### Reaching a target in-plane stress in Zr2Rh3Mo (R-3m) by adjusting the biaxial strain in the (0001) plane

We want to find the biaxial strain in the (0001) plane at which Zr2Rh3Mo (R-3m) has an in-plane stress of 6.1 GPa, give or take 0.7 GPa. To find it, we run PET-OMat-S calculations in UPET. The available settings are limited to -3, -1.5, +1.5 and +3 %.

Our first try is at −3 %, which gives −10.3 GPa. Our current value is too low, and more stretching needs more tensile stress. The search therefore moves to +1.5 %, which gives 4.3 GPa. The last step went the right way but not far enough, so we go on to +3 %. It gives 8.0 GPa. The target of 6.1 GPa sits between the results for +1.5 % and +3 %, two neighbouring settings, but neither comes within the tolerance. The search therefore ends with no setting found. The closer result belongs to +1.5 % at 4.3 GPa, and a straight line between the two gives about +2.2 % as the point where the target would be met.